A search was made for the share of Fe replaced by Al that brought the density of states near the Fermi level of FeCo (CsCl type) to 0.52 states/eV per atom, within 0.01 states/eV per atom, using calculations with PBE in VASP 6.6.1. Only the settings 25, 50, 75 and 100 % were accessible to the calculations.

At 100 %, the initial calculation yielded 0.45 states/eV per atom. Since the first run already lay at an end of the range and fell below the target, the remaining choices lay on a single side. The search moved to 75 %, where the result was 0.48 states/eV per atom. The last two results, joined by a straight line, pointed to roughly 42 %. Since 50 % was the nearest available setting, the run was made there, giving 0.51 states/eV per atom. As this was within the tolerance, the search stopped at that point.